Calculations with LDA in CP2K are used to find the biaxial strain in the (001) plane at which La3Ni2B2N3 (I4/mmm) has a density of 7.53 g/cm³. A deviation of up to 0.02 g/cm³ is accepted. A run can be set up at -2.4, -1.2, 0, +1.2 and +2.4 %, but not at any other setting.

A first run at -1.2 % gives 7.46 g/cm³. The current result is too low, and stretching a crystal usually lowers its density. The search therefore continues with -2.4 %, which gives 7.54 g/cm³. This is within the tolerance. The search is complete.